At which pressure does VB2 (P6/mmm) reach a basal-plane Drude plasma energy of 5.983 eV, within 0.010 eV? This is answered with r2SCAN calculations in the unnamed code. Only the settings 0, 5, 10 and 15 GPa are available for calculation.

A first calculation at 0 GPa gives 5.787 eV.

A value that is too low at the end of the range leaves only one direction open. This was the case for the first run. The next run used 10 GPa. The calculation gave 5.984 eV. This run at 10 GPa gives 5.984 eV, which meets the target of 5.983 eV. The search took two runs.